## Looking through crystals that contain ruthenium for a given elastic constant C12

Using MACE-MPA-0 in MACE, we calculate the elastic constant C12 of 16 crystals that contain ruthenium one by one until a value of 83.3 GPa, within 6.0 GPa, is found. We begin from the formation energy of the candidates, taken from earlier calculations and given in the table that follows.

```
candidate             formation energy (eV/atom)
VRuSi (half-Heusler)                     -0.3594
AlCo2Ru (Heusler)                        -0.1097
Ti2TaNbRu4 (P4/mmm)                      -0.5279
TaRuPb2O6 (P4/mmm)                       -1.7601
Al2CuRu (P4mm)                           -0.5001
SrTaRu2Si2 (P4mm)                        -0.2916
SrCaRu2O6 (P4/mmm)                       -1.8458
AlCu2Ru (P4/mmm)                          0.0276
CoRu2W (P4/mmm)                          -0.0171
Ba2SrRu3O9 (P4/mmm)                      -1.8711
TiRuO4 (I4_1md)                          -2.1109
Co3Rh2Ru (P3m1)                           0.0831
Ru4Si3Sn (R3)                            -0.4499
Hf3Ru3BiAs2 (P3)                         -0.5404
CaRu2AsP (I4mm)                          -0.7986
TiRu (CsCl type)                         -0.7665
```

For crystals that contain ruthenium, earlier results indicate that the elastic constant C12 is mostly higher where the formation energy is higher. The choice of candidates follows this trend.

Our first calculation is for SrCaRu2O6, and the result is 146.0 GPa. To bring the value down, the next candidate is TiRuO4, with a lower formation energy, namely -2.1109 eV/atom. Its result is 86.0 GPa. This crystal therefore meets the target of 83.3 GPa within the tolerance, and the search ends after two runs.